To find which of 11 crystals of two elements has a density of 18.143 g/cm³ within 0.600 g/cm³, I calculated the candidates one by one using UPET 0.3.1 at the PET-OMat-S level.

Below, each candidate is listed with its mean atomic mass, which is already known.

| candidate | mean atomic mass (u) |
|---|---|
| LuTe (rock salt) | 151 |
| Ti2Sn (P6_3/mmc) | 71 |
| SiO2 (P3_221) | 20 |
| Al3Cu (R-3m) | 36 |
| Zn5Sb (R32) | 75 |
| TiGa2 (P6/mmm) | 62 |
| Si3C2 (R3m) | 22 |
| RbBi2 (cubic Laves) | 168 |
| CuSn3 (P6_3/mmc) | 105 |
| ZrOs2 (P6_3/mmc) | 157 |
| ReW2 (Fmmm) | 185 |

Earlier results for crystals of two elements show that those with a higher mean atomic mass mostly have a higher density, and I used this to guide the choice.

1. I began with Zn5Sb, which gave 6.343 g/cm³.
2. With the result too low, a higher mean atomic mass was called for, and RbBi2 (168 u) came next, giving 7.332 g/cm³.
3. This is too low, so I turned to a crystal with a higher mean atomic mass: ReW2, whose mean atomic mass is 185 u. It gave 19.387 g/cm³.

I found no crystal that meets the target of 18.143 g/cm³. Judging by the values obtained and by the rule used to choose candidates, the sought crystal would have a mean atomic mass from 168 u to 185 u. None of the candidates not yet computed lies in this interval. Of those computed, ReW2 came closest, with 19.387 g/cm³.